Finding the share of Si replaced by Ge at which HfSiS (P4/nmm) reaches a target maximum zone-centre vibration frequency

At which share of Si replaced by Ge does the maximum zone-centre vibration frequency of HfSiS (P4/nmm) reach 404.73 cm⁻¹, within 4.00 cm⁻¹? This question is answered by calculations with PET-OMAD-S in UPET 0.3.1. Each run must use one of the following settings: 0, 25, 50, 75 and 100 %.

The first run, at 75 %, gives 329.93 cm⁻¹. The result falls short of the target. With only one run, the direction is not yet known, so 100 % is tried next, giving 315.03 cm⁻¹. Since the previous step led away from the target, the next calculation is made at 25 %, with the result 382.01 cm⁻¹. Since the previous step did not go far enough, the search continues at 0 %, with the result 404.63 cm⁻¹. This agrees with the target of 404.73 cm⁻¹ within the tolerance, which concludes the search after four runs.